The goal is a net spin moment per atom of 1.01 μB, within 0.03 μB. The candidates are 12 crystals of four elements. We compute them one by one using PBE in VASP. Here is the mean nearest-neighbour distance of each candidate. We know these from earlier calculations.

```
candidate    structure  mean nearest-neighbour distance (Å)
ScMn3Fe3Sn6       P6mm                               2.7408
LuFeBiO         P4/nmm                               2.4444
CaHfRu2O6          R32                               2.0398
BaHfMn2O6           R3                               2.0449
LaGdCuO4          I4mm                               2.1734
Fe2Ni8PdPt          Pm                               2.4763
LaPrAl2Si2        Imm2                               2.7145
TiSiSnC           P3m1                               2.1051
GdCdHgPt         F-43m                               3.0514
Cd2Co6CN        P4/mmm                               2.0811
Li2MgMn3O8        R-3m                               1.9301
VNiPt2Si2       Pmc2_1                               2.3867
```

Earlier results for crystals of four elements show a trend. Those with a larger mean nearest-neighbour distance mostly have a larger net spin moment per atom. We use this to guide the choice.

The first candidate is LaPrAl2Si2. Its net spin moment per atom comes out at 0.39 μB.

The value is below the target. Next comes a crystal with a larger mean nearest-neighbour distance: GdCdHgPt, at 3.0514 Å. Its result is 1.79 μB.

Fit a line through the two latest results. It suggests a mean nearest-neighbour distance of roughly 2.8637 Å. Among the rest, ScMn3Fe3Sn6 is closest with 2.7408 Å. That gives 1.03 μB.

This meets 1.01 μB within the tolerance. So the search has found its crystal.